## A target density among crystals that contain magnesium

To find a crystal with a density of 3.477 g/cm³, within 0.060 g/cm³, among 15 crystals that contain magnesium, we calculate the density of the candidates one by one, with PBE in SIESTA.

For every candidate we already have the mean atomic mass, and the table gives it.

| candidate | structure | mean atomic mass (u) |
|---|---|---|
| Mg4SiGeO8 | F-43m | 23.3 |
| Mg3Te2Se | P6_3mc | 67.8 |
| Mg2Zn3O5 | R3m | 32.5 |
| RbLuMg4Sb4 | P2/m | 84.5 |
| SrCaMg2O8 | P-1 | 25.4 |
| MgGeN2 | P3m1 | 31.2 |
| MgHfO3 | R32 | 50.2 |
| MgCrO4 | Cmcm | 23.4 |
| Li2LuMg | Heusler | 53.3 |
| Mg10ZnPb | P-62m | 43.0 |
| Mg2TiB6 | Cmmm | 17.9 |
| Mg3CdSe2S2 | Cmm2 | 50.9 |
| MgZnSe2 | R3m | 61.9 |
| MgSiN2 | Pna2_1 | 20.1 |
| CsMgBr3 | P6_3/mmc | 79.4 |

Among crystals that contain magnesium, a higher mean atomic mass has mostly gone with a higher density in earlier results. We use this to decide which candidate to try.

We start with MgSiN2, which gives 3.039 g/cm³.

Too low. The next candidate, MgGeN2, has a higher mean atomic mass of 31.2 u and gives 4.112 g/cm³.

From a linear estimate based on the last two results, the target lies at a mean atomic mass of about 24.6 u. The nearest remaining candidate, SrCaMg2O8 with 25.4 u, gives 3.490 g/cm³.

The search is complete after three runs, since this crystal meets the requirement.